The target is a band gap of 2.441 eV for Cs2PdC2 (P-3m1), to within 0.006 eV. The setting varied is pressure, and each run uses G0W0@LDA in ABINIT. The crystal structures had been relaxed with PBE before these calculations. Of all possible settings, only 0, 0.5, 1 and 2 GPa are covered by calculations.

A first calculation at 0 GPa returns 2.352 eV.

Too low a value at the very first setting, which lies at one end of the range, leaves settings on one side only. Of these, 1 GPa is tried next and gives 2.437 eV.

The search is complete after two runs, since the result lies within the tolerance.